Runs with PBEsol in Quantum ESPRESSO 7.5 are used to find the biaxial strain in the (001) plane at which CdTe (zinc blende) has a volume per atom of 34.7 Å³, to within 0.1 Å³. Calculations are available only at the following settings: -2.4, -1.2, 0, +1.2 and +2.4 %.

At −1.2 %, the first run yields 33.9 Å³. The next run uses +1.2 % and gives 34.5 Å³. This choice follows from the value so far being too low, since stretching a crystal usually gives it more volume.

A linear estimate from the last two runs puts the target at about +2.0 %. The closest setting available is +2.4 %, and it gives 34.7 Å³. As this falls within the tolerance, the search is complete.